### Finding the pressure at which RbV2SbO6 (I-42m) has the volume per atom we want

Take RbV2SbO6 (I-42m). We change its pressure until the volume per atom is 11.45 Å³, within 0.04 Å³. The calculations are SevenNet-0, done in SevenNet 0.13.0. There are runs at 0, 3, 6 and 9 GPa. Those are the only settings we can use.

The search begins at 0 GPa, which gives 12.00 Å³. Right now we are too high. From physics, pressure lowers the volume per atom. So the next run should use 3 GPa. That run gives 11.73 Å³.

A linear estimate from the last two points puts the target near 6.1 GPa. We run at 6 GPa, the closest available setting. That gives 11.45 Å³. That result falls inside the tolerance. The search ends here, with three runs in total.

The table below lists every run described so far. They appear in the order in which they were done.

```
pressure (GPa)  volume per atom (Å³)
0                              12.00
3                              11.73
6                              11.45
```